Among 14 crystals of two elements, a crystal with a maximum zone-centre phonon frequency without LO shift of 284 cm⁻¹, within 20 cm⁻¹, was sought. The maximum zone-centre phonon frequency without LO shift was calculated for one candidate at a time with r2SCAN+SOC in the unnamed plane-wave code. Values of the volume per atom from earlier calculations are collected below for all candidates.

```
candidate    structure  volume per atom (Å³)
ZrN          rock salt                  12.1
ZrO2          P4_2/nmc                  11.3
TaZn2      cubic Laves                  14.5
CdSe          wurtzite                  28.8
NaIn             Fd-3m                  24.6
TaBe2      cubic Laves                  11.5
ScAs         rock salt                  20.5
InP        zinc blende                  25.7
InN           wurtzite                  15.6
La3Pb       Cu3Au type                  32.6
TiO2          P4_2/nmc                   9.8
ScSb         rock salt                  25.4
InN        zinc blende                  15.6
MgZn2      cubic Laves                  16.0
```

Among crystals of two elements, a larger volume per atom has mostly gone with a lower maximum zone-centre phonon frequency without LO shift in earlier results, and the selection was made accordingly. The calculation for ScAs, taken first, yields 234 cm⁻¹. The result is too low. The next candidate, MgZn2, has a smaller volume per atom (16.0 Å³) and gives 277 cm⁻¹. This crystal is the one sought, and the search ends after two runs.